### Al2Ga2AsP3 (Amm2): finding the shear strain between [001] and [010] that gives a chosen band gap

Which shear strain between [001] and [010] brings the band gap of Al2Ga2AsP3 (Amm2) to 1.89 eV, within 0.01 eV? Calculations with HSE06@PBE, carried out in GPAW, settle this. Before these calculations, the structures were relaxed with PBEsol. Only the settings 0, +1.8, +3.6 and +5.4 % can be computed.

Starting at 0 %, we obtain 2.00 eV. The opening run sat at one end of the range of settings. Its value is too high. This leaves only the settings on one side. The search continues with +3.6 %, which yields 1.89 eV. With this result the target is met within the tolerance. In total the search took two runs.